The maximum atomic spin moment of TiNbRu2 (P4/mmm) should reach 1.44 μB, within 0.01 μB. The share of Ru replaced by Co needed for this is found from PBE calculations in FLEUR. The geometries used here had been relaxed with PBEsol. Calculations are available only at the following settings: 25, 50, 75 and 100 %.

The first run, at 50 %, gives 1.31 μB.
A second run is needed to find the direction, since the value is too low. At 100 % it gives 1.18 μB.
The value moved away from the target, so the next setting is 25 %, on the opposite side. It yields 1.44 μB.
This is within the tolerance, which ends the search after three runs.